The question was at which biaxial strain in the (001) plane the volume per atom of PdPt (P4/mmm) would reach 14.609 Å³, within 0.009 Å³, and we answered it with PBEsol calculations in VASP. Only the settings -1.5, -1, -0.5 and 0 % are admissible for the calculations.

Our first try was at 0 %, which came out at 14.721 Å³. At this point the value was too high. We knew that stretching a crystal usually gives it more volume, so we moved to -1 %, which gave 14.634 Å³. We drew a straight line through the last two points, which hit the target near -1.29 %. We ran at -1.5 %, the closest setting we had, and got 14.588 Å³. In the end no setting worked. The target of 14.609 Å³ lay between the results for -1.5 % and -1 %, which were neighbours, but neither result fell within the tolerance. The closer one was -1.5 %, with 14.588 Å³. A straight line between the two results reached the target at about -1.27 %.